**Which of the crystals that contain lead has the wanted effective hole mass**

We have 12 crystals that contain lead and want one whose effective hole mass is 0.455 mₑ, plus or minus 0.020 mₑ. One candidate at a time, we calculate it with LAK in VASP. Before these calculations, the crystal structures had already been relaxed with PBEsol. The table below lists the minimum direct gap for every candidate, taken from earlier calculations.

```
candidate	minimum direct gap (eV)
TiSnPb2O6 (P4/mmm)	2.4
Ti2SnPb3O9 (Cm)	3.2
CdPb5Se6 (C2/m)	1.3
TiSnPb2O6 (P4mm)	2.6
K2SnPbO3 (C2)	1.5
CdPb3Te4 (R-3m)	1.2
CdPb5S6 (C2/m)	1.5
Ge4PbTe3Se2 (Cm)	0.5
PbTiO3 (cubic perovskite)	2.2
SrTi2PbO6 (P4mm)	3.0
ZrSnPb2O6 (Cm)	3.3
HfTiSnPbO6 (F-43m)	2.7
```

Among crystals that contain lead, a larger minimum direct gap has mostly gone with a larger effective hole mass in earlier results, so we can use the minimum direct gap as a guide. The first candidate is K2SnPbO3, which gives 0.264 mₑ. Since that's too low, we look for a larger minimum direct gap. For PbTiO3 the minimum direct gap is 2.2 eV, and the result is 0.469 mₑ. This result falls within the tolerance, which makes this crystal the one being looked for.